The task is to find the pressure at which the maximum atomic spin moment of NaMo2O4 (I4_1/amd) reaches 1.18 μB, to within 0.02 μB. Calculations with PBEsol in VASP are used to answer it. Calculations can only be run at the following settings: 0, 3, 6 and 9 GPa.

At 0 GPa the result is 1.30 μB. Because the first setting was at the edge of the range and its value was too high, the remaining settings all lie in one direction. 6 GPa follows and returns 1.05 μB. The last two runs, joined by a straight line, point to about 2.9 GPa. The run at 3 GPa, the nearest available, gives 1.17 μB. This meets the target of 1.18 μB within tolerance. The search is complete after three runs.

The table below lists each run in turn, from first to last.

\begin{tabular}{lr}
\hline
pressure (GPa) & max. spin moment of an atom (μB) \\
\hline
0 & 1.30 \\
6 & 1.05 \\
3 & 1.17 \\
\hline
\end{tabular}